### The net spin moment per atom of films with (100) faces and the search for a target value

The question is which of 11 films with (100) faces has a net spin moment per atom within 0.050 μB of 0.318 μB. Calculations with r2SCAN in VASP 6.6.1 are made for one candidate after another. Structural relaxation preceded these calculations and was done with PBE. The candidates are listed below together with their density of states near the Fermi level. Each value is taken from earlier calculations.

| candidate | crystal structure | film | DOS within 0.2 eV of the Fermi level (states/eV per atom) |
|---|---|---|---|
| Na2Mn3Al5Ge5(100) | – | 10 Å, Na at the surface | 0.414 |
| Fe2As(100) | P4/nmm | 3.7 Å | 0.750 |
| CaTiBePb2(100) | P4/nmm | 9.0 Å | 0.332 |
| YMnAs2(100) | P4/nmm | 5.8 Å | 0.443 |
| CaMnBi2(100) | P4/nmm | 9.1 Å | 0.548 |
| MnAlGe(100) | – | 10 Å, Mn at the surface | 0.392 |
| CrP(100) | Pnma | 8.0 Å | 0.625 |
| MnGaGe(100) | P4/nmm | 3.9 Å | 0.481 |
| FeNi2(100) | I4/mmm | 5.0 Å | 1.116 |
| TiWO4(100) | Imm2 | 8.0 Å | 0.183 |
| Al2CoCuRu2(100) | Cmmm | 6.2 Å | 0.771 |

Earlier results for films with (100) faces point to a relation between density of states near the Fermi level and net spin moment per atom. A higher density of states near the Fermi level mostly comes with a larger net spin moment per atom. The search is guided by this relation.

1. Beginning with CaMnBi2(100), the calculated net spin moment per atom is 0.994 μB.
2. Since the result is too high, TiWO4(100) is chosen next for its lower density of states near the Fermi level of 0.183 states/eV per atom. It yields 0.335 μB.

The result meets the target of 0.318 μB within the tolerance. This crystal is the one sought, and the search ends after two runs.